Adjusting number of layers to reach a target energy above the bulk in ZnSnSe2 (R3m)

The aim is to find the number of layers at which the energy above the bulk of ZnSnSe2 (R3m) reaches 0.439 J/m², within 0.005 J/m², using PBE+D3(BJ) calculations in GPAW. The available settings are 1, 2, 3 and 4 layers, and runs at settings in between are not possible.

The search begins at 1 layer, which gives 0.361 J/m².

Too low at the extreme setting means the remaining settings are all on one side. The next run uses 2 layers and returns 0.403 J/m².

Going further in the same direction, the run at 4 layers gives 0.456 J/m².

The results at 2 layers and 4 layers lie on either side of the target. A run at 3 layers, between them, gives 0.436 J/m².

Being within the tolerance, this result concludes the search.